**Which share of N replaced by As gives Ga2InN3 (Cmc2_1) the volume per atom we want?**

For Ga2InN3 (Cmc2_1), which share of N replaced by As gives a volume per atom of 23.191 Å³, within 0.600 Å³? I find out by running PBE calculations in VASP. Runs are available at 0, 16.7, 50, 83.3 and 100 % and at no other setting.

Starting at 100 %, I obtain 25.637 Å³. Too high on the first run, at a setting that cannot be pushed further: so the remaining candidates all lie on one side. The next run uses 50 % and gives 18.570 Å³. The linear estimate from the last two runs is about 83 %. I use 83.3 %, the nearest available setting, which gives 23.177 Å³. The result lies within the tolerance, so I am done after three runs.